Searching films with (11-20) faces for a wanted electron affinity

I want to find which of 10 films with (11-20) faces has an electron affinity of 3.93 eV, within 0.08 eV. I calculate the electron affinity for one candidate at a time with LDA in CP2K. The structures are not relaxed at this level. I took them from an r2SCAN relaxation done beforehand.

Earlier calculations give the following band gaps for the candidates:

```
candidate	crystal structure	film	band gap (eV)
ScGaCu2O4(11-20)	P-3m1	4.6 Å	0.77
MgCdS2(11-20)	R3m	8.1 Å	2.22
ZnGeN2(11-20)	R3m	8.0 Å	0.43
Ga4CdAs4S(11-20)	R3m	4.0 Å	1.74
ZnS(11-20)	R3m	3.8 Å	3.03
TiSi3C4(11-20)	P3m1	6.3 Å	1.02
GaAlP2(11-20)	P3m1	3.8 Å	1.99
La2ZnNiO6(11-20)	R-3	8.2 Å	0.41
GeSn5C4(11-20)	R3m	7.5 Å	0.44
La2SO2(11-20)	P-3m1	6.0 Å	2.07
```

Previous results for films with (11-20) faces link a larger band gap with a smaller electron affinity in most cases, and I choose the next candidate with that in mind.

First run: GeSn5C4(11-20), with an electron affinity of 4.26 eV.

That is too high, so next is a crystal with a larger band gap: ScGaCu2O4(11-20), at 0.77 eV. It gives 3.96 eV.

Close enough to 3.93 eV. This is the one.